The search covers 14 films with (11-20) faces, looking for a surface energy of 0.567 J/m² give or take 0.060 J/m². Each candidate is calculated in turn, with MACE-MPA-0 in MACE 0.3.16. Earlier calculations give the mean nearest-neighbour distance of each candidate, as listed below.

| candidate | crystal structure | film | mean nearest-neighbour distance (Å) |
|---|---|---|---|
| Zr3MoN4(11-20) | P-6m2 | 7.8 Å | 2.158 |
| In3NiAg(11-20) | P3m1 | 4.6 Å | 2.719 |
| NiAuSn2(11-20) | P-3m1 | 4.2 Å | 2.564 |
| AlGaSbAs(11-20) | R3m | 6.2 Å | 2.499 |
| AlN(11-20) | wurtzite | 6.2 Å | 1.838 |
| CuAuSn2(11-20) | P-3m1 | 8.6 Å | 2.687 |
| CoCu(11-20) | WC type | 6.2 Å | 2.399 |
| VGe2(11-20) | P6_222 | 8.7 Å | 2.556 |
| TaP(11-20) | WC type | 16.4 Å | 2.509 |
| LaYS3(11-20) | P3m1 | 4.5 Å | 2.637 |
| AlGaO3(11-20) | R3c | 9.9 Å | 1.863 |
| Ag(11-20) | R-3m | 4.3 Å | 2.835 |
| Nb3VN4(11-20) | P-6m2 | 4.4 Å | 2.049 |
| Al2NiAg(11-20) | R3m | 8.6 Å | 2.512 |

For films with (11-20) faces, earlier results link a larger mean nearest-neighbour distance with a lower surface energy in most cases. That trend steers the choice of candidate.

The first candidate is Al2NiAg(11-20), with a surface energy of 1.062 J/m².

Too high. The next candidate should have a larger mean nearest-neighbour distance, so In3NiAg(11-20) (2.719 Å) is tried. It gives 0.573 J/m².

This is the crystal in question, and the search ends.